We search 8 crystals that contain silicon for an electronic permittivity of 7.5, within 0.1, using r2SCAN+D3(BJ) calculations in the unnamed plane-wave code, one candidate after another. Before these calculations, the structures had been relaxed with another method, r2SCAN. Earlier calculations give the minimum direct gap of each candidate, listed in the table below.

| candidate | structure | minimum direct gap (eV) |
|---|---|---|
| SiC | R3m | 3.6 |
| MgSiP2 | I-42d | 1.6 |
| Si3N4 | P6_3/m | 5.2 |
| GaAgSiSe4 | I-4 | 2.3 |
| GaCuSiSe4 | I-4 | 1.9 |
| GaAuSiSe4 | I-4 | 1.6 |
| Cu2SiS3 | Cmc2_1 | 1.8 |
| LiGaSiSe4 | I-4 | 3.2 |

Earlier results for crystals that contain silicon show that those with a larger minimum direct gap mostly have a lower electronic permittivity, and this guides the choice.

1. The search begins with Si3N4, whose electronic permittivity is 4.0.
2. Since the result is too low, we pick a crystal with a smaller minimum direct gap, namely GaCuSiSe4 (1.9 eV), and get 7.5.

Since the result lies within the tolerance, the search is over and this crystal is the one sought.